Target: an effective electron mass of 1.606 mₑ (tolerance 0.010 mₑ) for HfTi2SiO8 (Pm), adjusted through the strain along [010] under uniaxial stress. Method: GLLB-SC, GPAW. Atomic positions and cell parameters were taken from earlier relaxations with r2SCAN. Calculations are available only at -1.5, 0, +1.5 and +3 %.

The first run, at 0 %, gives 1.532 mₑ.

As the value is below the target and its dependence on the setting is not yet known, a further run was made at -1.5 %, yielding 1.455 mₑ.

From a straight line through the previous two runs, the target is expected at about +1.4 %. The next run was therefore made at +1.5 % and gives 1.599 mₑ.

This value lies within the tolerance of the target, and the search stops here.